The density of PbSb2O6 (P-31m) as a function of biaxial strain in the (0001) plane

We seek the biaxial strain in the (0001) plane for which the calculated density of PbSb2O6 (P-31m) equals 6.948 g/cm³ within 0.010 g/cm³. All runs use PBEsol in VASP 6.6.1. The admissible settings are -4.5, -3, -1.5 and 0 %, and no values between them are computed.

At 0 %, the starting point, the result is 6.866 g/cm³. Result so far: too low. Physical basis for the next step: stretching a crystal usually lowers its density. Next setting: -1.5 %, giving 6.953 g/cm³.

Since this value is within the tolerance, no further run is needed. In total, the search took two runs. Interpolation between the calculated points puts exactly 6.948 g/cm³ near -1.41 %.